Finding the pressure at which LaAlO3 (R-3c) reaches a target lattice thermal conductivity at 300 K

The lattice thermal conductivity at 300 K of LaAlO3 (R-3c) should come to 7.01 W/(m K), within 0.05 W/(m K). Calculations in UPET 0.3.1 with PET-OMAD-S show at which pressure this happens. Runs are possible only at 0, 1.5, 3 and 4.5 GPa.

A run at 0 GPa opens the search with 5.98 W/(m K). The opening run takes an extreme setting. Its value comes out too low, so only the settings on one side stay in play. Next is 1.5 GPa, which gives 6.36 W/(m K).

A straight line through the last two runs reaches the target near 4.1 GPa. The nearest available setting is 4.5 GPa, which gives 7.01 W/(m K). That is within the tolerance. The search ends after three runs.